It is to be determined at which share of Co replaced by Mn the density of LaCo2Ge (R-3m) is 8.14 g/cm³, with a tolerance of 0.04 g/cm³. LDA calculations in the unnamed code are used for this. Only the settings 0, 37.5, 50, 87.5 and 100 % are available for the runs.

A first run was made at 37.5 %, giving 7.71 g/cm³. This value is too low, and from a single run the direction of the correction cannot be told, so a second run was made at 50 %. It gave 7.55 g/cm³. A linear estimate from the last two runs places the target near 4 %. The closest available setting is 0 %, where 8.12 g/cm³ was obtained. The tolerance is met, so the search is ended here.